This search looks for the biaxial strain in the (0001) plane giving BN (P6_3/mmc) a band gap of 3.370 eV, with a tolerance of 0.020 eV. Each run is an rVV10 calculation in Quantum ESPRESSO. For reference, the available settings are -2.4, -1.2, 0, +1.2 and +2.4 %, and no others.

We begin at 0 %, which gives 3.552 eV.

That is too high, and one run does not show which way to go, so a second run is made at +1.2 %. It gives 3.453 eV.

The last two runs, joined by a straight line, point to roughly +2.2 %. Running at +2.4 %, the nearest available, gives 3.358 eV.

This meets the target of 3.370 eV to within the tolerance, and the search ends.

Summary of the runs, in chronological order:

```
strain (%)  band gap (eV)
0                   3.552
1.2                 3.453
2.4                 3.358
```